Our question: at what biaxial strain in the (001) plane does the band gap of CsSnBr3 (cubic perovskite) reach 0.470 eV, within 0.007 eV? We answer it with PBE+D3(BJ) calculations in GPAW 26.7.0. The crystal structures were relaxed beforehand, with PBEsol. We can only run the calculation at a fixed set of settings. These are 0, +0.8, +1.6 and +2.4 %.

We begin with a run at +1.6 %. It returns 0.421 eV. The result lies below the target. One run gives no direction, so we test +0.8 %. That gives 0.373 eV. From a straight line through the last two results, we expect the target near +2.42 %. The nearest setting on offer is +2.4 %. There we get 0.466 eV. The result lies within the tolerance. The search is over after three runs.